**Search for the strain along [0001] under uniaxial stress that gives LuZnAgP2 (P3m1) a target density**

The question is at which strain along [0001] under uniaxial stress the density of LuZnAgP2 (P3m1) reaches 7.544 g/cm³, within 0.005 g/cm³. Calculations with PBEsol in GPAW answer it. No runs can be made at settings other than -1, 0, +1 and +2 %.

A first run at 0 % gives 7.510 g/cm³. The last result was too low. It follows from physics that stretching a crystal usually lowers its density. The search accordingly proceeds to -1 %. The run gives 7.546 g/cm³. The tolerance is met. The search concludes with two runs in total. Interpolation between the runs places the exact value of 7.544 g/cm³ at about -0.94 %.